Which of these 9 crystals that contain silver comes to a density of 5.69 g/cm³, within 0.30 g/cm³? Each is calculated in turn with PBE using CP2K. The table below gives the known mean atomic mass of every candidate.

```
candidate,mean atomic mass (u)
SrAg2Si2 (I4/mmm),71.91
AgCl (rock salt),71.66
Li3Ag (I4/mmm),32.17
AgIr3 (P4/mmm),171.13
Ag3BS3 (R-3c),61.51
ScAg2 (I4/mmm),86.90
Al4Ag (I4/mmm),43.16
AlAg2Ir2As (P4mm),117.01
In3Ag5O4 (C2/m),78.98
```

Earlier results for crystals that contain silver show that those with a higher mean atomic mass mostly have a higher density. This guides the choice among the candidates. We begin with In3Ag5O4. Its density comes out as 6.36 g/cm³. Since the value exceeds the target, SrAg2Si2 follows, with a lower mean atomic mass of 71.91 u. It yields 5.81 g/cm³. That settles the search: this crystal is the one wanted.